The question here is at which biaxial strain in the plane normal to [001] the volume per atom of ZrB2 (P6/mmm) reaches 9.93 Å³, within 0.02 Å³. We answer it with PBEsol calculations in the unnamed code. Runs can be done at -2, -1, 0 and +0.5 %, but not at any setting in between or beyond.

Our starting point is -2 %, which gives 9.79 Å³. The current result is too low. Given that stretching a crystal usually gives it more volume, the setting 0 % is the sensible next step, and it yields 10.08 Å³.

Drawing a straight line through the last two points puts the target near -1.03 %, so we run at -1 %, the closest setting available, and get 9.93 Å³. That meets the target of 9.93 Å³. The search is complete after three runs.